The question is which of 8 films with (10-10) faces has a density of states near the Fermi level of 0.343 states/eV per atom, within 0.020 states/eV per atom. We calculate the density of states near the Fermi level with r2SCAN+SOC in the unnamed plane-wave code, one candidate at a time.

For each candidate, the mean nearest-neighbour distance is known from previous calculations, as listed below.

| candidate | crystal structure | film | mean nearest-neighbour distance (Å) |
|---|---|---|---|
| Ti2ReWSi2(10-10) | – | 8 Å, W at the surface | 2.4900 |
| WB3(10-10) | R-3m | 6.0 Å | 1.8028 |
| Ti2ReMoSi2(10-10) | – | 8 Å, Mo at the surface | 2.4814 |
| Ta3Nb2N5(10-10) | – | 7 Å, Nb at the surface | 2.0733 |
| TaN(10-10) | P-62m | 7.4 Å | 2.0834 |
| TiReSi(10-10) | – | 8 Å, Re at the surface | 2.4799 |
| AgPtBi2(10-10) | P-3m1 | 7.7 Å | 2.8018 |
| Ta3V2N5(10-10) | – | 7 Å, V at the surface | 2.0210 |

Earlier results for films with (10-10) faces show that those with a larger mean nearest-neighbour distance mostly have a higher density of states near the Fermi level. We use this to guide the choice of candidates. The first candidate is TiReSi(10-10), and its density of states near the Fermi level comes out as 0.702 states/eV per atom. Since the value is too high, we picked WB3(10-10), which has a smaller mean nearest-neighbour distance of 1.8028 Å. The result is 0.341 states/eV per atom. With this value inside the tolerance, the search is complete and this crystal is the answer.